Choosing the pressure for a target density in Ca2Ge (P6_3/mmc)

We want to know at what pressure the density of Ca2Ge (P6_3/mmc) comes to 3.293 g/cm³, give or take 0.030 g/cm³. To find out, we run PET-MAD-S 1.6 in UPET. You can pick from 0, 2, 4 and 8 GPa, and no other settings are possible for the runs.

The first run, at 0 GPa, gives 3.213 g/cm³.

A value that is too low has to be corrected, and because pressure raises the density, the correction means going to 2 GPa. That run gives 3.357 g/cm³.

The target of 3.293 g/cm³ lies between the results for the neighbouring settings 0 GPa and 2 GPa, but neither result is within the tolerance. The closer of the two is 2 GPa, with 3.357 g/cm³. A straight line between the two results reaches 3.293 g/cm³ at about 1.1 GPa.